# Finding the biaxial strain in the (0001) plane that gives NaNbS2 (P6_3/mmc) a chosen volume per atom

The aim is to find the biaxial strain in the (0001) plane that brings the volume per atom of NaNbS2 (P6_3/mmc) to 17.874 Å³, to within 0.030 Å³. Calculations use PBE in Quantum ESPRESSO. Runs can only be done at -2.25, -1.5, -0.75 and 0 %.

A first run at 0 % returns 18.050 Å³. It is known that stretching a crystal usually gives it more volume. As the current value is too high, the search moves to -1.5 % and obtains 17.672 Å³. The linear estimate from the last two runs is about -0.70 %. At -0.75 %, the nearest setting available, the result is 17.859 Å³. After three runs, -0.75 % gives 17.859 Å³, which meets the target of 17.874 Å³.